We want the biaxial strain in the (100) plane that brings the density of Ti2NbAl5 (Pmm2) to 4.25 g/cm³, with a tolerance of 0.01 g/cm³. To find it, we run calculations with PBE in GPAW at several settings. Keep in mind that results can be obtained for -3, -2, -1 and 0 % only, so those are the settings we can check.

We start at 0 %. The result is 4.15 g/cm³.
With the result too low, we use a piece of physics: stretching a crystal usually lowers its density. That puts the next setting at -1 %, and the calculation gives 4.20 g/cm³.
A linear estimate from the last two runs puts the target at roughly -2.0 %. The nearest setting we can use is -2 %, which gives 4.25 g/cm³.
This meets the target of 4.25 g/cm³ within the tolerance, which took three runs in all.